# Tuning the isotopically pure lattice thermal conductivity at 300 K of KLaO2 (R-3m) by pressure

Calculations with PET-MAD-S 1.6 in UPET were used to determine at which pressure the isotopically pure lattice thermal conductivity at 300 K of KLaO2 (R-3m) came to 7.8 W/(m K), within 0.2 W/(m K). Runs were possible at 0, 2.5, 5 and 7.5 GPa and at no intermediate or further settings.

At 0 GPa, the first run gave 4.8 W/(m K).

Since the first run was at the limit of the range and gave too low a value, every remaining candidate lay on one side of it. The following run used 2.5 GPa and returned 6.3 W/(m K).

A straight line through the last two runs reached the target at about 5.0 GPa. The nearest available setting was 5 GPa, which gave 7.9 W/(m K).

This met the target within the tolerance, which concluded the search.